### Search over strain along [110] under uniaxial stress for a target density of SiC (zinc blende)

Which strain along [110] under uniaxial stress gives SiC (zinc blende) a density of 3.21 g/cm³ within 0.01 g/cm³? Calculations with PBE in CP2K 2026.2 answer this. Runs are restricted to -2.4, -1.2, 0, +1.2 and +2.4 %, with no intermediate settings possible.

A first calculation at 0 % returns 3.18 g/cm³.

The current value is too low. It is known that stretching a crystal usually lowers its density. Accordingly, -1.2 % comes next and yields 3.21 g/cm³. This meets the target: at -1.2 % the value is 3.21 g/cm³, after two runs.